A search through crystals of three elements for a specific band gap

Out of 10 crystals of three elements, the goal is one with a band gap of 4.0 eV, within 0.3 eV. Candidates are calculated one after another with PBEsol+D3(BJ) in the unnamed plane-wave code. Here are the candidates with their mean atomic mass, which is known beforehand.

| candidate | structure | mean atomic mass (u) |
|---|---|---|
| KZnF3 | cubic perovskite | 32.3 |
| CsPbF3 | cubic perovskite | 79.4 |
| GeNi2O4 | spinel | 36.3 |
| Mo3Te6H | Cm | 105.4 |
| LiInTe2 | chalcopyrite | 94.2 |
| CuInS2 | chalcopyrite | 60.6 |
| ZnAl2O4 | spinel | 26.2 |
| KMgF3 | cubic perovskite | 24.1 |
| CsCaF3 | cubic perovskite | 46.0 |
| CaTiO3 | Pnma | 27.2 |

Among crystals of three elements, a higher mean atomic mass has mostly gone together with a smaller band gap in earlier results, and we can use that to pick candidates. First up is GeNi2O4, with a band gap of 0.6 eV. Too low. A lower mean atomic mass should help, so KMgF3 is next, with a mean atomic mass of 24.1 u, and it gives 7.3 eV. A linear estimate from the last two results suggests a mean atomic mass of about 30.1 u. Among those left, KZnF3 is closest with 32.3 u. Its result is 3.8 eV. So this crystal is the one, found after three runs.